**Search for the pressure that gives GaAlP2 (P3m1) a target minimum direct gap**

The question is at which pressure the minimum direct gap of GaAlP2 (P3m1) reaches 1.566 eV, within 0.004 eV. Calculations with PBEsol in FLEUR MaX-R8.1 answer it. No runs can be made at settings other than 0, 0.5, 1 and 2 GPa.

At 2 GPa, the first run gives 1.656 eV.

Run 1 used the outermost setting. The value was above the target. Settings past this end do not exist. The search therefore continues inward with 0.5 GPa. This run gives 1.591 eV.

By a straight line through the last two points, the target lies near -0.08 GPa. 0 GPa is the nearest setting available. It yields 1.568 eV.

The target of 1.566 eV is met within the tolerance. The search stops here.